### Candidates from crystals that contain phosphorus with a required band gap

Which of 10 crystals that contain phosphorus has a band gap of 2.98 eV, within 0.07 eV? To find out, we calculate the band gap of one candidate after another with TASK in GPAW 26.7.0. The geometries were taken from an earlier relaxation with PBEsol.

Each candidate's mean atomic mass, which is known beforehand, is given below.

| candidate | structure | mean atomic mass (u) |
|---|---|---|
| BP | zinc blende | 20.9 |
| AlIn2P3 | P3m1 | 58.3 |
| SrCd2P2 | P-3m1 | 74.9 |
| In2AsP | I-42d | 83.9 |
| Cd2Ge2As3P | C2 | 78.2 |
| SrZn2P2 | P-3m1 | 56.1 |
| ScPO4 | I4_1/amd | 23.3 |
| Ga3As2P | Imm2 | 65.0 |
| Ga4SbAsP2 | I-4 | 67.2 |
| AlP | wurtzite | 29.0 |

In earlier results for crystals that contain phosphorus, crystals with a higher mean atomic mass were mostly found to have a smaller band gap. This is taken into account when selecting the next candidate.

The search begins with SrCd2P2. Its calculated band gap is 1.82 eV. To bring the value up, we go to a lower mean atomic mass. The candidate SrZn2P2, at 56.1 u, gives 1.57 eV. This does not follow the rule of thumb: SrZn2P2 takes the result away from the target. Other factors besides the mean atomic mass play a part, and the search goes on. Since the value is too low, the next candidate is AlP, with a lower mean atomic mass of 29.0 u. Its result is 2.96 eV. The search is complete after three runs, with this crystal as the result.